This part asks at which biaxial strain in the (110) plane the Poisson's ratio of HfPtGe (half-Heusler) comes to 0.3198, with a tolerance of 0.0007. To answer this, calculations were run with PBEsol in Quantum ESPRESSO. Only a fixed set of settings is available for the runs, namely -1, 0, +1 and +2 %.

Starting at 0 %, the calculated value is 0.3236.
Because the result is too high and the direction is not yet known, a second run is made at +1 %. This gives 0.3193.
Since this lies within the tolerance, no further runs are needed.